Adjusting thickness of a film with (100) faces to set the density of states near the Fermi level of NbAl3 (I4/mmm)

For NbAl3 (I4/mmm), the thickness of a film with (100) faces giving a density of states near the Fermi level of 0.678 states/eV per atom, within 0.020 states/eV per atom, was sought. The runs used vdW-DF-cx in SIESTA. Structural relaxation had been done beforehand with r2SCAN. Runs were available for 3.8, 5.7, 7.6 and 9.6 Å, and only for these.

Starting at 7.6 Å, the calculation returned 0.599 states/eV per atom. Too low so far. The direction could not be told from one run, so a run at 3.8 Å was added, which gave 0.933 states/eV per atom. With the target between the values at 3.8 Å and 7.6 Å, the setting 5.7 Å was chosen from between them. It gave 0.675 states/eV per atom. The result lay within the tolerance of the target, so no further runs were made.